At what pressure is the lattice parameter c of SnS2 (CdI2 type) equal to 5.4312 Å, within 0.0200 Å? We answer with PBE+D3(BJ) runs in VASP 6.6.1. The search is restricted to 0, 1.5, 3, 4.5 and 6 GPa, since no other settings can be run.

We begin at 6 GPa and obtain 5.3114 Å. Because pressure usually shortens the lattice parameters, a result that is too low calls for 4.5 GPa next. It gives 5.3864 Å. The last two runs, joined by a straight line, meet the target at about 3.6 GPa. At 3 GPa, the nearest setting, the result is 5.4801 Å. Neither 3 GPa nor 4.5 GPa is within the tolerance, although 5.4312 Å lies between their results. Of the two, 4.5 GPa is closer, with 5.3864 Å. Straight-line interpolation puts the target at about 3.8 GPa.